### Re3B (Cmcm): control of the mean nearest-neighbour distance by variation of the strain along [010] under uniaxial stress

Runs at different values of the strain along [010] under uniaxial stress were performed with PBE in the unnamed plane-wave code in order to bring the mean nearest-neighbour distance of Re3B (Cmcm) to 2.2340 Å, within 0.0010 Å. Runs can be carried out at 0, +1, +2 and +3 % and at no other settings.

Starting at +3 %, the calculation yields 2.2555 Å. The last value was found to be too high. This points to the side of +2 %, because stretching a crystal usually moves its atoms apart, and a value of 2.2473 Å was obtained with that setting. The last two runs define a straight line that meets the target near +0.4 %. The closest setting that can be used is 0 %, which gives 2.2337 Å. The result therefore agrees with the target of 2.2340 Å within the tolerance, so no further runs were made. In total, three runs were required.